The question addressed here is which of 12 crystals of space group I4mm has an elastic constant C12 of 75 GPa, within 7 GPa. The elastic constant C12 is calculated with MACE-MPA-0 in MACE 0.3.16 for one candidate at a time.

Previous calculations supply the mean nearest-neighbour distance of all candidates considered here, which are listed in the following table.

\begin{tabular}{lr}
\hline
candidate & mean nearest-neighbour distance (Å) \\
\hline
WSiGe & 2.624 \\
Al2NiCuRu & 2.480 \\
CoNiRu & 2.532 \\
ZrHfZn & 2.909 \\
CoNiCu & 2.475 \\
Zn2FeRu3Si2 & 2.515 \\
TiTa3VC5 & 2.155 \\
Ba2Ca2BiSbS & 3.040 \\
CuSnO2 & 2.116 \\
ZrTiMoN3 & 2.112 \\
HfTaNbC3 & 2.237 \\
ZrTi3CrN5 & 2.074 \\
\hline
\end{tabular}

For crystals of space group I4mm, earlier results indicate that a larger mean nearest-neighbour distance mostly comes with a lower elastic constant C12. This relation is used to direct the search. For the first candidate, Ba2Ca2BiSbS, the result is 12 GPa. Because the value is below the target, ZrHfZn is tried next, since its mean nearest-neighbour distance of 2.909 Å is smaller. It returns 70 GPa. The search concludes with ZrHfZn, which reaches 70 GPa and so meets the target of 75 GPa after two runs.